### Screening crystals that contain scandium for a target elastic constant C13

12 crystals that contain scandium are candidates. Goal: elastic constant C13 92.27 GPa within 2.00 GPa. The elastic constant C13 of each is computed in turn with PET-OMat-S in UPET.

The mean nearest-neighbour distance of each candidate is known from earlier calculations:

\begin{tabular}{lr}
\hline
candidate & mean nearest-neighbour distance (Å) \\
\hline
ScAlP2 (P3m1) & 2.429 \\
ScAlAs2 (P3m1) & 2.524 \\
ScAl2GaN4 (I-4) & 1.944 \\
ScFeBi2O6 (R3) & 2.090 \\
ScAlSb2 (P3m1) & 2.738 \\
Y2ScGaN4 (R-3m) & 2.303 \\
YSc3AlN5 (R3m) & 2.241 \\
ScInCu (P6\_3/mmc) & 2.775 \\
ScVHg (I4mm) & 2.896 \\
ScGaIn2O6 (P-6m2) & 2.059 \\
YSc3In4N8 (P3m1) & 2.152 \\
Sc2Ga3InN6 (R3) & 2.010 \\
\hline
\end{tabular}

Earlier results for crystals that contain scandium show that those with a larger mean nearest-neighbour distance mostly have a lower elastic constant C13. This guides the choice of candidates. Candidate 1, ScAlSb2: elastic constant C13 35.35 GPa. Below target. ScFeBi2O6, whose mean nearest-neighbour distance is smaller at 2.090 Å, gives 50.52 GPa. The value is too low. ScAl2GaN4, with a smaller mean nearest-neighbour distance of 1.944 Å, comes next and gives 133.73 GPa. A straight line through the last two results puts the target at a mean nearest-neighbour distance of about 2.017 Å. Nearest among those left: Sc2Ga3InN6 (2.010 Å), giving 93.83 GPa. This crystal is the one sought. Search complete.